Target: maximum atomic spin moment of 2.3 μB ± 0.1 μB among 13 crystals of space group Immm that contain oxygen. Candidates are calculated one by one with PBEsol in VASP.

The table lists the mean nearest-neighbour distance of each candidate, taken from earlier calculations.

<table>
<tr><th>candidate</th><th>mean nearest-neighbour distance (Å)</th></tr>
<tr><td>LiCo2CuO8</td><td>1.82</td></tr>
<tr><td>Cr2SnPbO8</td><td>1.94</td></tr>
<tr><td>TiNbV2O8</td><td>1.95</td></tr>
<tr><td>Ti2TaNbO8</td><td>1.99</td></tr>
<tr><td>Ti2TaRuO8</td><td>1.96</td></tr>
<tr><td>Mg2VO3</td><td>2.08</td></tr>
<tr><td>VWO4</td><td>1.94</td></tr>
<tr><td>WMoSi2O8</td><td>1.81</td></tr>
<tr><td>TiNb2VO8</td><td>1.98</td></tr>
<tr><td>NbV3O8</td><td>1.93</td></tr>
<tr><td>Sr2MnO3</td><td>2.12</td></tr>
<tr><td>BaY2MnO5</td><td>2.20</td></tr>
<tr><td>RuSi3O8</td><td>1.79</td></tr>
</table>

The choice of candidates follows a trend seen earlier for crystals of space group Immm that contain oxygen. Those with a larger mean nearest-neighbour distance mostly have a larger maximum atomic spin moment. First candidate: TiNbV2O8, maximum atomic spin moment 1.3 μB. Too low, so a crystal with a larger mean nearest-neighbour distance is next: Mg2VO3 (mean nearest-neighbour distance 2.08 Å). It gives 2.3 μB. This crystal matches the target within the tolerance, which ends the search after two runs.